For MgAl2GeC (P3m1), the strain along [0001] under uniaxial stress is sought at which the mean nearest-neighbour distance equals 2.2863 Å within a tolerance of 0.0009 Å. The calculations are done with r2SCAN in GPAW. Calculations can be carried out only at the following settings: -2.4, -1.2, 0, +1.2 and +2.4 %.

The search begins at 0 %, where the result is 2.2826 Å. The current value is too low. It is known that stretching a crystal usually moves its atoms apart, so the search continues with +2.4 %, which yields 2.2909 Å.

The straight line through the two most recent results meets the target at roughly +1.1 %. At +1.2 %, the nearest setting available, the result is 2.2869 Å. This result is acceptable within the tolerance, which ends the search.